**Target mean nearest-neighbour distance among crystals that contain hafnium**

A crystal with a mean nearest-neighbour distance of 2.8043 Å, within 0.0200 Å, is sought among 10 crystals that contain hafnium. One candidate at a time is calculated with PBEsol in Quantum ESPRESSO 7.5.

For all candidates, the mean atomic mass is known in advance, as listed below.

| candidate | structure | mean atomic mass (u) |
|---|---|---|
| Hf2TiCN2 | I4/mmm | 74.15 |
| ZrHfO4 | I-4m2 | 55.62 |
| HfTi3O8 | P-4m2 | 37.51 |
| Zr2Hf3C5 | Immm | 77.80 |
| HfRh | CsCl type | 140.70 |
| HfNbCN | P3m1 | 74.35 |
| HfVN2 | Imm2 | 64.36 |
| Zr3HfN4 | P-6m2 | 63.52 |
| La2HfCoO6 | P4/mmm | 61.12 |
| ZrHf2TiSi4 | Pmm2 | 76.05 |

For crystals that contain hafnium, earlier results link the mean atomic mass to the mean nearest-neighbour distance. Those with a higher mean atomic mass mostly have a larger mean nearest-neighbour distance. The search makes use of this trend.

The first calculation, for HfVN2, gives 2.1296 Å.

Since the value is too low, Zr2Hf3C5 is taken next for its higher mean atomic mass of 77.80 u. The result is 2.3094 Å.

The value lies below the target. The next choice is HfRh, with a higher mean atomic mass of 140.70 u. It gives 2.7966 Å.

This crystal meets the target within the tolerance. The search is complete.